I ran PBE in VASP 6.6.1 to find the biaxial strain in the (0001) plane at which Na3I2Cl (P-3m1) reaches a mean nearest-neighbour distance of 3.11 Å. The tolerance was 0.01 Å. The settings available to me are -1.5, 0, +1.5 and +3 %, and nothing in between.

Starting at +3 %, I got 3.13 Å. Right now the value is too high. Since stretching a crystal usually moves its atoms apart, I moved to 0 %. The value there is 3.09 Å. The linear estimate from the last two runs is about +1.5 %. I used +1.5 %, the closest setting, and got 3.11 Å. That is close enough to the target of 3.11 Å, and I stopped there.